For LiAlO2 (R3m), the share of Al replaced by Ga is varied until the band gap equals 1.2 eV within 0.1 eV. Each run uses PBEsol in the unnamed code. The settings at which a run can be performed are 0, 33.3, 66.7 and 100 %, and no intermediate values are available.

The first run, at 100 %, gives 0.9 eV. The first run used the outermost setting and gave a value that is too low. Only settings on one side remain, so the next run uses 33.3 %. It gives 1.5 eV.

By a linear estimate through the last two points, the target lies at about 67 %. The next run uses 66.7 % and yields 1.2 eV. The result matches 1.2 eV within the tolerance. The search ends here.